At what biaxial strain in the (0001) plane does the bulk modulus of C (P6_3/mmc) reach 150.5 GPa, within 1.0 GPa? Calculations with rev-vdW-DF2 in Quantum ESPRESSO answer this. Only -0.5, 0, +0.5 and +1 % are open to calculation.

At 0 %, the result is 160.5 GPa.
The value is too high. One run cannot tell the direction. We try +0.5 % next and get 153.3 GPa.
The last step went the right way, but not far enough. We go further, to +1 %, and get 146.3 GPa.
Result of the search: no setting fits. 150.5 GPa sits between the values for the neighbours +0.5 % and +1 %, and both are too far off. The nearer is +0.5 %, at 153.3 GPa. Joining the two results by a straight line gives about +0.70 %.